# Finding the biaxial strain in the (0001) plane that gives Ca2AuBrO2 (R-3m) the wanted mean nearest-neighbour distance

I am searching for the biaxial strain in the (0001) plane that brings the mean nearest-neighbour distance of Ca2AuBrO2 (R-3m) to 2.252 Å, within 0.002 Å. Each run is an AM05 calculation in Quantum ESPRESSO. The settings open to me are -4.5, -3, -1.5 and 0 %, and nothing else.

At −1.5 % the result is 2.264 Å. The current value is too high, and stretching a crystal usually moves its atoms apart. That points me to −3 %, which came out at 2.255 Å. The last step went the right way but not far enough, so I went further, to −4.5 %. It gives 2.247 Å. Neither −4.5 % nor −3 % gets within tolerance of the target, although 2.252 Å lies between their results and they are adjacent settings. I note −3 % as the closest, with 2.255 Å. A straight line through both results crosses 2.252 Å at about −3.6 %.

Below is each run I described above, listed in the order of running.

| strain (%) | mean nearest-neighbour distance (Å) |
|---|---|
| −1.5 | 2.264 |
| −3 | 2.255 |
| −4.5 | 2.247 |